We ask at which pressure the Drude plasma energy of NbN (NiAs type) reaches 3.550 eV, within 0.009 eV, and answer with PBEsol calculations in the unnamed plane-wave code. Runs are available at 0, 4, 8 and 12 GPa and at no other setting.

The search begins at 0 GPa, which gives 3.477 eV.

Because the first run sits at an extreme setting and falls short of the target, every remaining candidate lies on one side of it. The next run uses 8 GPa and yields 3.572 eV.

Because 0 GPa and 8 GPa give values on either side of the target, we calculate at 4 GPa, between them. It gives 3.525 eV.

Between 4 GPa and 8 GPa, two adjacent settings, the result passes through 3.550 eV. Neither setting comes within the tolerance, and the search ends here. 8 GPa lies closest with 3.572 eV. A straight line through both results meets the target at about 6.1 GPa.